Which of 12 crystals of space group Cm has a mean nearest-neighbour distance of 2.780 Å, within 0.030 Å? To find out, I calculated the mean nearest-neighbour distance for one candidate at a time. I used SevenNet-0 in SevenNet. The following table gives the mean atomic mass of each candidate, which is already known.

```
candidate      mean atomic mass (u)
Hf2TiVO8                      48.65
NaLiMgGeO4                    23.86
Ga3InSb2As2                   89.67
TaNbAsP                       94.94
VMo2Si5Ge                     50.66
MgIn2Cd2SiO8                  45.35
Y3Sc2GaN6                     42.53
AlGaIn2Sb4                   101.67
Ag2HgSiTeSe2O                 93.24
Si2Ge                         42.93
HfTi2VO8                      37.76
Cd5Te3Se2                    110.28
```

Among crystals of space group Cm, a higher mean atomic mass mostly goes with a larger mean nearest-neighbour distance. This is known from earlier results. It helps us choose the next candidate.

The first crystal to be calculated is Ag2HgSiTeSe2O. It gives 2.232 Å.

This is too low. The next choice is Cd5Te3Se2, which has a higher mean atomic mass of 110.28 u. Its result is 2.767 Å.

The result lies within the tolerance. This crystal is the answer, found after two runs.